Among 12 single layers that contain oxygen, we look for an ionisation energy of 5.722 eV. A deviation of up to 0.100 eV is accepted. Candidates are calculated one by one with PBE, using VASP. From earlier calculations, the mean nearest-neighbour distance of each candidate is known:

| candidate | mean nearest-neighbour distance (Å) |
|---|---|
| GeO2 | 1.7925 |
| SnO2 | 2.1234 |
| PbO2 | 2.2411 |
| BrO3 | 1.7081 |
| CuAuO4F2 | 1.6329 |
| MnPO3 | 1.7045 |
| LaBiSe2O | 2.6161 |
| Be2SnSe6O | 2.2334 |
| VIBrO | 2.1546 |
| Sb2Te2O | 2.5011 |
| Hg2MoO4 | 1.9200 |
| Bi4Se3O3 | 2.5140 |

In single layers that contain oxygen, mean nearest-neighbour distance and ionisation energy mostly move in opposite directions: a larger mean nearest-neighbour distance goes with a lower ionisation energy. Earlier results show this, and we use it here.

First candidate: Be2SnSe6O. Result: 5.937 eV. Too high. We move to a larger mean nearest-neighbour distance and pick PbO2, whose mean nearest-neighbour distance is 2.2411 Å. This gives 8.096 eV. This is further from the target, not closer. So mean nearest-neighbour distance does not explain everything. The search continues after PbO2. Since the result is too high, we choose a crystal with a larger mean nearest-neighbour distance. This is LaBiSe2O, at 2.6161 Å. Its result is 5.334 eV. A straight line through the last two results reaches the target at a mean nearest-neighbour distance near 2.5634 Å. The closest candidate still left is Bi4Se3O3 (2.5140 Å), which gives 5.776 eV. So the search ends with this crystal, close enough to 5.722 eV.